Searching crystals of space group Cm that contain antimony for a chosen volume per atom

Here the goal is a volume per atom of 35.39 Å³, to within 0.50 Å³, and the candidates are 10 crystals of space group Cm that contain antimony. Using SevenNet-0 in SevenNet, we calculate them one at a time.

Here is the known mean atomic mass for each candidate:

\begin{tabular}{lr}
\hline
candidate & mean atomic mass (u) \\
\hline
Al5InSbAs4P & 58.5 \\
AlIn5Sb6 & 111.0 \\
GeSnSb4Te8 & 121.4 \\
AlGa5Sb5N & 83.2 \\
Ga4InSb2P3 & 73.0 \\
GeSnSb4S8 & 66.8 \\
GeSnSb4Se8 & 93.6 \\
Al2B2SbAs3 & 52.8 \\
Al5Ga3SbP7 & 42.7 \\
GaIn4Sb2As3 & 99.7 \\
\hline
\end{tabular}

Past results for crystals of space group Cm that contain antimony point the way, since a higher mean atomic mass in these crystals has mostly come with a larger volume per atom. The first candidate is GaIn4Sb2As3, with a volume per atom of 30.95 Å³. That is too low, so the next pick has a higher mean atomic mass: GeSnSb4Te8, at 121.4 u. It gives 35.56 Å³. That settles it: this crystal is the one we were after.